**The pressure that gives Si2N2O (Cmc2_1) a chosen lattice parameter c**

This entry finds the pressure at which the lattice parameter c of Si2N2O (Cmc2_1) reaches 4.835 Å, within 0.004 Å. Calculations with AM05 in SIESTA supply each value. Runs are possible at 0, 1.5, 3 and 6 GPa only.

The search begins at 3 GPa, which yields 4.812 Å.

The current value is too low. It is known that pressure usually shortens the lattice parameters. This points the search to 0 GPa, and the run there gives 4.852 Å.

A straight line through the last two runs reaches the target at about 1.3 GPa. The nearest available setting is 1.5 GPa, and it gives 4.832 Å.

This result is close enough to 4.835 Å, and the search ends after three runs.